Finding a crystal with a chosen maximum zone-centre phonon frequency without LO shift among crystals that contain antimony

Which of 15 crystals that contain antimony has a maximum zone-centre phonon frequency without LO shift of 385.1 cm⁻¹, within 9.0 cm⁻¹? We calculate the maximum zone-centre phonon frequency without LO shift with LDA in CP2K, one candidate at a time.

The mean atomic mass of the candidates is already available and is listed here.

```
candidate           mean atomic mass (u)
Ca2CdSb (Amm2)                        79
GaIn2Sb3 (P3m1)                      111
CuSbS2 (P3m1)                         62
SbAsTeSe2 (R3m)                       96
GaSb (wurtzite)                       96
Al3BiSbAs (P3m1)                      81
Ga3SbAsP (P3m1)                       73
SnBiSbTe4 (P2_1/m)                   137
InAgSb2 (P-6m2)                      117
AgBiSbI (R3m)                        141
CdCoSb2S2 (Pm)                        80
AlBSbAs (Pmm2)                        59
HgSb3 (Cu3Au type)                   141
Ca4Sb2O (I4/mmm)                      60
CuBiSbCl (P3m1)                      107
```

When choosing among crystals that contain antimony, it helps that a higher mean atomic mass has mostly gone with a lower maximum zone-centre phonon frequency without LO shift in earlier results for such crystals. We let this guide the search.

The first candidate is AgBiSbI, and its maximum zone-centre phonon frequency without LO shift comes out at 155.2 cm⁻¹. That is too low, so next we take a crystal with a lower mean atomic mass: Al3BiSbAs, whose mean atomic mass is 81 u. It gives 355.8 cm⁻¹. From a straight line through the previous two results, the target should sit at a mean atomic mass near 72 u. The best match left is Ga3SbAsP, whose mean atomic mass is 73 u, and it gives 358.7 cm⁻¹. The result is below the target. We therefore move to a lower mean atomic mass and try CuSbS2 (62 u), which gives 344.4 cm⁻¹. With CuSbS2 we ended up further from the target, contrary to the rule of thumb. Clearly mean atomic mass does not decide everything, and we continue. We are too low, which points to a crystal with a lower mean atomic mass. With 59 u, AlBSbAs fits, and it gives 567.9 cm⁻¹. The result is above the target. We therefore move to a higher mean atomic mass and try Ca4Sb2O (60 u), which gives 379.4 cm⁻¹. This is the crystal we were looking for.